Runs with PBE in VASP are used to find the biaxial strain in the (11-20) plane at which Mg6ZnO7 (R-3m) reaches a volume per atom of 9.748 Å³. A deviation of up to 0.010 Å³ is accepted. Calculations are available only at -0.5, 0, +0.5 and +1 %.

At 0 %, the first run gives 9.668 Å³. A result that is too low calls for a change of setting. The change is chosen because stretching a crystal usually gives it more volume. +1 % is taken next. It yields 9.818 Å³. A straight line through the last two runs reaches the target at about +0.53 %. The nearest available setting is +0.5 %. It gives 9.742 Å³. The target of 9.748 Å³ is reached within the tolerance. The search ends after three runs.